For Zr2HfNbO8 (Pmm2), we search for the strain along [001] under uniaxial stress that brings the volume per atom to 11.42 Å³. A result within 0.01 Å³ counts as a match. The method is PBE, and the program is Quantum ESPRESSO 7.5. Only the following settings are possible for the runs: -1.6, -0.8, 0, +0.8 and +1.6 %.

At 0 %, the first run gives 11.28 Å³. It is known that stretching a crystal usually gives it more volume. The current value is too low, so the next setting was +1.6 %. This run gave 11.42 Å³. The target of 11.42 Å³ is met at +1.6 %, with 11.42 Å³. In total we made two runs.